Which of 10 crystals that contain calcium has an effective hole mass of 1.237 mₑ, within 0.070 mₑ? We calculate the effective hole mass for one candidate at a time, with r2SCAN in the unnamed code. All calculations use structures relaxed with PBEsol.

Earlier calculations have already provided the band gap of every candidate:

```
candidate    structure  band gap (eV)
SrCa2F6          P-3m1            7.8
SrCaZr2O6        I-42m            4.4
SrCaPt3O8          R3m            1.2
Ba2Ca3As2O2     I4/mmm            1.5
Ca2ZrHfS6       Pmc2_1            0.8
BaCaTi2O6           Pm            2.6
Ca2ClF3            R3m            6.7
Ca4ZrHf3S12         Pm            0.8
Ca4Zr3HfS12         Pm            0.8
BaCaZr2O6           Pm            3.7
```

For crystals that contain calcium, earlier results link a larger band gap mostly to a larger effective hole mass. The next candidate is chosen accordingly.

The first candidate is SrCa2F6, with an effective hole mass of 2.516 mₑ. The result is above the target, so the next candidate has a smaller band gap. BaCaZr2O6, at 3.7 eV, gives 1.658 mₑ. Linear estimate from the last two results: band gap about 1.7 eV. Nearest remaining: Ba2Ca3As2O2, with 1.5 eV, giving 0.903 mₑ. A straight line through the last two results puts the target at a band gap of about 2.5 eV. Of the remaining candidates, BaCaTi2O6 comes nearest (2.6 eV) and gives 1.239 mₑ. This is the crystal that was looked for, and the search ends.